Which pressure brings the maximum atomic spin moment of FeCoNi (I4mm) to a set value?

At which pressure does the maximum atomic spin moment of FeCoNi (I4mm) reach 2.594 μB, within 0.009 μB? You answer this with PBEsol calculations in FLEUR. Before these calculations, another method, PBE, relaxed the structures. For this task, you pick your runs from 0, 4, 8, 12 and 16 GPa and from nothing else.

At 0 GPa, the first calculation yields 2.618 μB. The first value is too high, and the setting behind it already lies at the edge of the range. The remaining candidates all lie on one side, and 4 GPa comes next. It yields 2.575 μB. None of the available settings works. The results for 0 GPa and 4 GPa enclose the target of 2.594 μB, and both lie outside the tolerance. Of the two, 4 GPa comes closest with 2.575 μB. A linear estimate places the target at about 2.2 GPa.